This search runs through 9 crystals with the half-Heusler structure that contain germanium, one HSE06 calculation in VASP at a time, until a band gap of 1.555 eV, within 0.030 eV, turns up. Before these calculations, PBEsol relaxes the crystal structures. The following table gives the known mean atomic mass of each candidate.

| candidate | mean atomic mass (u) |
|---|---|
| ZrPtGe | 120 |
| HfPdGe | 119 |
| HfNiGe | 103 |
| TiPdGe | 76 |
| NaAlGe | 41 |
| HfPtGe | 149 |
| TiNiGe | 60 |
| ZrPdGe | 90 |
| TiPtGe | 105 |

Among crystals with the half-Heusler structure that contain germanium, a higher mean atomic mass mostly goes with a larger band gap, according to earlier results. The search uses this to pick its next candidate. The search starts with ZrPdGe. Its band gap is 0.914 eV. Too low. We turn to HfPtGe, whose mean atomic mass is higher at 149 u, and obtain 1.552 eV. With that, the search finds its crystal and ends.